To find the pressure for which the mean nearest-neighbour distance of NiRu2SiGe2 (P3m1) equals 2.4769 Å within 0.0020 Å, we run a series of PBEsol calculations in VASP. We can run calculations at 0, 3, 6, 9 and 12 GPa, and at no other settings.

The first run, at 0 GPa, gives 2.4965 Å.

It is well established that pressure usually brings the atoms closer together. With the current value too high, the sensible next choice is 3 GPa, and it yields 2.4881 Å.

A straight line through the last two runs reaches the target at about 7.0 GPa. The nearest available setting is 6 GPa, which gives 2.4800 Å.

That moved toward the target without reaching it, so the next run goes further, to 9 GPa, and gives 2.4722 Å.

Settings 6 GPa and 9 GPa are neighbours, and the target of 2.4769 Å lies between their results. Both are outside the tolerance, so the search ends here without success. Of the two, 6 GPa is closer, at 2.4800 Å. Joining the two results with a straight line suggests the target would be reached at about 7.2 GPa.